# Selecting by surface energy among films that contain yttrium

Among 12 films that contain yttrium, I wanted to find one with a surface energy of 3.365 J/m², allowing 0.050 J/m². Rather than calculating all of them, I computed the surface energy with PET-OMat-S in UPET for one candidate after another.

I begin with the mean nearest-neighbour distance of the candidates, known from earlier calculations and given in the table below.

| candidate | crystal structure | film | mean nearest-neighbour distance (Å) |
|---|---|---|---|
| LaYO3(11-20) | P3m1 | 5.7 Å | 2.211 |
| YIr2Si2(100) | I4/mmm | 12.0 Å | 2.519 |
| YAlSi(110) | Cmcm | 14.9 Å | 2.718 |
| YAgPb(10-10) | P-62m | 13.1 Å | 3.000 |
| YSc2AlInN5(010) | Imm2 | 6.9 Å | 2.196 |
| YB12(001) | Fm-3m | 11.2 Å | 1.773 |
| Y2ZnPt(110) | P4/mmm | 10.1 Å | 2.909 |
| YScAlN3(11-20) | P3m1 | 6.4 Å | 2.008 |
| Y2AlInN4(11-20) | P3m1 | 7.2 Å | 2.043 |
| Y5Ru2(001) | C2/c | 3.6 Å | 2.675 |
| LaY(10-10) | R-3m | 7.4 Å | 3.464 |
| YFe2B2(100) | I4/mmm | 3.6 Å | 2.040 |

Among films that contain yttrium, a larger mean nearest-neighbour distance has mostly gone together with a lower surface energy in earlier results, and I let this guide my choice.

For YSc2AlInN5(010), the first candidate, I obtain 0.841 J/m². This is too low, so I turned to a crystal with a smaller mean nearest-neighbour distance: YB12(001), whose mean nearest-neighbour distance is 1.773 Å. It gives 3.338 J/m². This is the crystal I was looking for, so the search ends here, after two runs.